At which thickness of a film with (11-20) faces does the surface energy of TiSiC2 (P3m1) come to 1.68 J/m², within 0.01 J/m²? We determine this with SevenNet-l3i5 in SevenNet 0.13.0. The available settings are 4.9, 6.5, 8.1 and 9.7 Å, and no others.

We start at 4.9 Å and obtain 1.76 J/m².

A first result above the target at the outermost setting leaves only one direction open. The search therefore turns to 6.5 Å and finds 1.68 J/m². The result meets the target within the tolerance, and the search stops after two runs.